Dependence of the density of TaNb3VN5 (R3m) on pressure

The question was at which pressure the density of TaNb3VN5 (R3m) comes to 9.67 g/cm³, within 0.01 g/cm³. We answered it with PBEsol calculations in Quantum ESPRESSO 7.5. The accessible settings are restricted to 0, 2, 4, 6 and 8 GPa.

The initial run at 0 GPa resulted in 9.55 g/cm³. So far the result is too low. It is known that pressure raises the density. The search therefore moves to 2 GPa. There the value is 9.61 g/cm³. From the last two runs, a linear estimate puts the target at about 4.0 GPa. The run at the nearest setting, 4 GPa, yielded 9.66 g/cm³. This lies within the tolerance of the target value. No further runs are needed.